Matching a target basal-plane Drude plasma energy within a set of crystals of space group I4_1/amd

Using r2SCAN in the unnamed code, we went through 10 crystals of space group I4_1/amd one candidate at a time, looking for one with a basal-plane Drude plasma energy of 10.7 eV, within 0.3 eV.

For reference, the table below lists the Fermi velocity of each candidate, taken from earlier calculations.

```
candidate  mean Fermi velocity (×10⁵ m/s)
CuPt                                  3.0
TiAl                                  3.4
AlAg                                 10.3
AgPt                                  3.4
Al                                   14.6
AlPt                                 10.5
Sn                                   13.4
NbAl                                  4.7
Si                                   13.3
PtRh                                  3.9
```

Among crystals of space group I4_1/amd, a higher Fermi velocity has mostly gone together with a higher basal-plane Drude plasma energy in earlier results. This trend guides which candidate we try next.

First in line is AgPt. Its basal-plane Drude plasma energy is 4.2 eV. This is too low, so we turn to a crystal with a higher Fermi velocity: Si, whose Fermi velocity is 13.3 ×10⁵ m/s. It gives 10.5 eV. This is close enough to 10.7 eV to satisfy the tolerance, and we take this crystal as the result.